The aim is to find, among 14 films that contain tantalum, one with a density of states near the Fermi level of 0.521 states/eV per atom within 0.040 states/eV per atom. Candidates are calculated one at a time with PBEsol in the unnamed code. The mean nearest-neighbour distance of every candidate is known from previous calculations and is tabulated as follows.

```
candidate         crystal structure                     film  mean nearest-neighbour distance (Å)
TiTaNb2C4(110)                 P4mm                    8.8 Å                                2.108
Ti2TaBi(110)                 P4/mmm                    7.4 Å                                2.768
Ta3V13Pt2(101)                    –  11 Å, Ta at the surface                                2.521
Ta6Nb(10-10)                    R-3                   10.6 Å                                2.748
Ta10CoRuMo8(110)                  –   9 Å, Ru at the surface                                2.663
Ta3WMo(100)                       –   7 Å, Mo at the surface                                2.636
TaNb4Ru5(100)                  C2/m                   19.9 Å                                2.598
TiTaWC3(11-20)                 P3m1                    4.6 Å                                2.093
TiTaC2(11-20)                  R-3m                    7.7 Å                                2.110
Ta3VW(100)                        –    7 Å, V at the surface                                2.638
TaTeS(001)                    I-4m2                   15.7 Å                                2.549
TaSi3C4(11-20)                 P3m1                    7.9 Å                                1.863
TaGe2(0001)                       –   9 Å, Ge at the surface                                2.608
Ta2N(11-20)                   P-31m                    7.9 Å                                2.095
```

Among films that contain tantalum, a larger mean nearest-neighbour distance has in earlier results mostly gone with a higher density of states near the Fermi level. The search makes use of this.

1. First, TaNb4Ru5(100) is calculated, giving 0.663 states/eV per atom.
2. The value lies above the target. The next candidate has a smaller mean nearest-neighbour distance: TaTeS(001), at 2.549 Å, which gives 0.521 states/eV per atom.

The crystal therefore meets the requirement, and the search stops after two runs.